This section follows a search for the biaxial strain in the (010) plane that gives Al4SbAsP2 (Pmm2) a band gap of 0.55 eV, within 0.04 eV, the band gap being calculated with r2SCAN in VASP 6.6.1. The search is confined to the settings -3, -2, -1 and 0 %, since these are the only ones at which a run can be made.

We begin at 0 %, where the calculation gives 0.82 eV. The search began at an end of the available settings, where the result proved too high. With every remaining option on the opposite side, the natural next step was -1 %, and it produced 0.74 eV.

The last two runs, joined by a straight line, suggest that the target is reached at about -3.4 %. We therefore take -3 %, the nearest setting, and obtain 0.44 eV. A straight line through the last two runs reaches the target at about -2.3 %. The nearest available setting is -2 %, which gives 0.65 eV. Between -3 % and -2 % there is no further setting to try, and neither of them brings the result within the tolerance of the target. The closest approach is that of -2 %, which gives 0.65 eV. If the result varied linearly between the two, it would reach 0.55 eV at about -2.5 %.